At what share of Sr replaced by Ba does the shear modulus of Sr2BrN (R-3m) reach 30.2 GPa within 0.6 GPa? Runs with PBEsol in VASP 6.6.1 settle this. Calculations are available only at 0, 25, 50, 75 and 100 %, so the answer must be chosen from these settings.

Starting at 100 % gives 18.9 GPa.

The opening run, at the outermost setting, returned a value that is too low. The remaining candidates all lie on one side of it, so 75 % follows, with a result of 20.8 GPa.

The last step went the right way but not far enough, so the next run goes further, to 25 %. It gives 26.0 GPa.

As the previous step helped but did not suffice, the setting is moved on to 0 %. The result is 30.1 GPa.

The result is within the tolerance, which ends the search after four runs.